## Matching the density of Co2NiPtSi4 (Pm) to a target through the biaxial strain in the (001) plane

We searched for the biaxial strain in the (001) plane that brings the density of Co2NiPtSi4 (Pm) to 7.984 g/cm³ within 0.006 g/cm³, using PET-OMat-S in UPET. The possible settings are -1.5, -1, -0.5 and 0 %, and no others.

Starting at 0 %, we obtain 7.862 g/cm³. -0.5 % is run next, because the value is too low and stretching a crystal usually lowers its density. It gives 7.902 g/cm³.

From a straight line through the last two runs, the estimate is -1.52 %. The run at -1.5 %, nearest to it, gives 7.983 g/cm³. The target, 7.984 g/cm³, is met within tolerance, and the search ends.